### Selecting from crystals of space group Pm by band gap

The question here is which of the 14 crystals of space group Pm comes to a band gap of 1.0 eV, to within 0.1 eV. Calculations are done one candidate at a time, with r2SCAN+rVV10 in VASP. Geometry relaxation was done separately with PBEsol, and the resulting structures were used as they stood. The candidates and their previously known mean atomic mass are listed here.

| candidate | mean atomic mass (u) |
|---|---|
| Cu3AgPt2 | 115 |
| HfSiGeSnO8 | 44 |
| Y2Tl2S3O | 87 |
| SiGe4SnN8 | 39 |
| SiGe2SnO8 | 35 |
| Al5GaSb6 | 78 |
| Zr2Hf2Nb2C3N3 | 67 |
| Cs2K2NCl | 66 |
| Ni4Si3Ge | 49 |
| Al5GaP6 | 33 |
| Si2PbN4 | 46 |
| Al5Ga2InSb2As6 | 68 |
| NiRu3Si4 | 59 |
| Al5GaAs6 | 55 |

Earlier work on crystals of space group Pm suggests that their mean atomic masses and band gaps mostly move in opposite directions, a higher mean atomic mass going with a smaller band gap. That guided the selection here. The search begins with Al5GaP6, whose band gap comes out at 1.9 eV. With the result too high, the next choice is Al5GaAs6, which has a higher mean atomic mass (55 u). The calculation gives 1.7 eV. Too high. Moving to a higher mean atomic mass, the search takes Al5Ga2InSb2As6, at 68 u, which returns 1.0 eV. That matches 1.0 eV closely enough, so the search stops after three runs.